Among 12 point defects in crystals that contain scandium, one with a substitution energy of 6.2 eV, within 0.4 eV, is sought. Calculations with PBEsol in VASP 6.6.1 are run one candidate at a time. We start from known values of the change in volume per atom. Earlier calculations give them for all candidates, as listed below.

```
candidate   crystal structure                      defect  change in volume (%)
Sc3Al2GaN6                 Cm  Hg-doped, cell of 24 atoms                 2.159
ScTaN2               P6_3/mmc   C-doped, cell of 32 atoms                 0.567
Sc5InN6                 P-3m1   O-doped, cell of 36 atoms                -0.233
MgScGaO4                  R3m  Al-doped, cell of 28 atoms                 0.200
ScTaFe2               Heusler  Mn-doped, cell of 32 atoms                 0.106
Sc9ZrIn2               P4/mmm   Y-doped, cell of 24 atoms                 1.224
Sc2AlInN4                P2/m  Ti-doped, cell of 32 atoms                 0.385
ScAl2             cubic Laves  Hf-doped, cell of 24 atoms                -0.724
Sc4AlN5                  I4/m  Cd-doped, cell of 30 atoms                 1.073
MgSc2Se4             I4_1/amd  Cu-doped, cell of 28 atoms                -2.235
YSc2InN4               I4/mmm   C-doped, cell of 32 atoms                 0.608
YScAl2N4                 R-3m   O-doped, cell of 32 atoms                -0.591
```

For point defects in crystals that contain scandium, earlier results link the change in volume per atom and the substitution energy. A larger change in volume per atom mostly means a higher substitution energy. The choice of candidates follows this rule.

Cu-doped MgSc2Se4 is the first candidate. It gives 2.6 eV.

The result is below the target. The next choice is Hf-doped ScAl2, with a larger change in volume per atom of -0.724 %. It gives 0.1 eV.

Hf-doped ScAl2 does not follow the rule of thumb. Its result lies further from the target, which shows that the change in volume per atom is not all that counts. The search continues. Since the value is too low, we move to a larger change in volume per atom. The candidate is Y-doped Sc9ZrIn2 (1.224 %), which gives 0.3 eV.

Since the value is too low, we move to a larger change in volume per atom. The candidate is Hg-doped Sc3Al2GaN6 (2.159 %), which gives 6.2 eV.

This crystal meets the target. The search took four runs.